A crystal with a minimum direct gap of 2.208 eV, within 0.100 eV, is sought among 11 crystals that contain zirconium. One candidate at a time is calculated with PBEsol in GPAW. Previous calculations give the formation energy of all candidates. They are shown in the following table.

```
candidate   structure  formation energy (eV/atom)
Zr2HfTiO8        P2/m                     −3.3224
ZrSn3Se2S6         Cm                     −0.6503
Zr2HfO6          Immm                     −3.5060
Zr3HfS8          C2/c                     −1.5051
ZrHf2O6          Immm                     −3.5060
Zr2Co2SbP         R3m                     −0.9133
ZrTiSnPbO6       Imm2                     −2.4293
Zr2HfGeO8        C222                     −3.0130
ZrHfPb2O6        I4/m                     −2.5423
Zr3Sn3N8         R-3m                     −0.7041
ZrS2         P4_2/nmc                     −1.4239
```

Among crystals that contain zirconium, a higher formation energy mostly goes with a smaller minimum direct gap. This is known from earlier results. We use it to choose the next candidate.

The first calculation, for ZrHf2O6, gives 3.518 eV.

Since the value is too high, ZrTiSnPbO6 is taken next for its higher formation energy of −2.4293 eV/atom. The result is 2.057 eV.

A linear estimate from the last two results places the target near a formation energy of −2.5406 eV/atom. The closest remaining candidate is ZrHfPb2O6, at −2.5423 eV/atom, which gives 2.181 eV.

The result agrees with the target of 2.208 eV within the tolerance. This crystal is the one looked for.